### Screening crystals that contain iron for a target value of the volume per atom

Using PET-OMat-S in UPET, the volume per atom is calculated for one candidate after another, in order to find which of 11 crystals that contain iron reaches 11.470 Å³ within 0.200 Å³.

The mean atomic mass is known for every candidate and is given in the following table.

| candidate | structure | mean atomic mass (u) |
|---|---|---|
| FePd | P3m1 | 81 |
| AlFe6Si | R-3m | 49 |
| Mg2FeH6 | Fm-3m | 12 |
| FeCo8Se4S4 | I4/mmm | 57 |
| Fe4Te3Se | Fmm2 | 86 |
| Fe2Pd | CdI2 type | 73 |
| FeCo2Ge | Heusler | 62 |
| FeCo2Pd2 | C2/m | 77 |
| HfFeO3 | R-3 | 56 |
| NbFeB | Fmmm | 53 |
| FeNi6Pt | R-3m | 75 |

The choice is guided by earlier results for crystals that contain iron: where the mean atomic mass is higher, the volume per atom is mostly larger as well. The first candidate is FeCo8Se4S4, whose volume per atom comes out as 15.111 Å³. The value is too high. Taking AlFe6Si next, whose mean atomic mass is 49 u and thus lower, gives 11.265 Å³. The last two results suggest, by a linear estimate, a mean atomic mass of about 49 u. NbFeB is closest among those left, at 53 u. It yields 11.503 Å³. This crystal therefore satisfies the condition, and the search ends after three runs.